## Tuning the electron affinity of Si3Ge (Fmm2) through the thickness of a hydrogen-capped film with (100) faces

At which thickness of a hydrogen-capped film with (100) faces does the electron affinity of Si3Ge (Fmm2) reach 3.77 eV, within 0.01 eV? Calculations with PBEsol in GPAW are used to find out. Runs can be performed at 5.8, 7.8, 9.7 and 11.7 Å and at no other settings.

A first calculation at 7.8 Å yields 3.57 eV. A second point is needed, as the first is too low and says nothing about the trend. At 9.7 Å the value is 3.72 eV.

Since the last change fell short of the target, the search goes further, to 11.7 Å. It yields 3.77 eV. The target was 3.77 eV. This result is within the tolerance, so no further run is needed.